Among 14 crystals that contain scandium, a crystal with a formation energy of -0.59 eV/atom is sought, within a tolerance of 0.10 eV/atom. Each candidate is calculated in turn, with r2SCAN in VASP.

Earlier calculations provide the mean nearest-neighbour distance for every candidate, as given in the following table.

| candidate | structure | mean nearest-neighbour distance (Å) |
|---|---|---|
| YScAl4 | Pmma | 2.852 |
| Sc2AlInN4 | P-4m2 | 2.046 |
| Sc2AuSn | F-43m | 3.015 |
| ScAg3C | Pm-3m | 2.352 |
| Sc3AlGaN5 | I4mm | 2.127 |
| ScInCu2S4 | P222_1 | 2.350 |
| ScTaO4 | P-1 | 1.982 |
| YSc4InN6 | P2/m | 2.275 |
| ScCu2IN2 | P-6m2 | 2.176 |
| Y2Sc2AlInAs6 | P2/m | 2.782 |
| BaCaScNbO6 | R3 | 2.114 |
| YSc4GaN6 | Cm | 2.188 |
| KScF4 | I-4m2 | 2.050 |
| Sc2GaInSe6 | P-3m1 | 2.655 |

For crystals that contain scandium, previous results indicate that the formation energy is mostly higher when the mean nearest-neighbour distance is larger. This is used to order the candidates.

The search began with BaCaScNbO6. Its formation energy came out as -3.42 eV/atom. Too low. Following the rule of thumb, YScAl4 was chosen next for its larger mean nearest-neighbour distance of 2.852 Å, and it gave -0.56 eV/atom. The result matches the target of -0.59 eV/atom, so this is the crystal that was looked for. The search took two runs.